Using PET-OMat-S in UPET 0.3.1, we determine the share of P replaced by N at which Ga2AsP (P3m1) attains a lattice parameter c of 6.3434 Å, to within 0.0200 Å. We compute this quantity only at 0, 33.3, 66.7 and 100 %.

The search begins at 0 %, which yields 6.5397 Å.

The search starts at one end of the range, where the value turns out too high. The remaining settings all lie on one side, and the run with 33.3 % returns 6.3544 Å.

This run satisfies the tolerance and completes the search.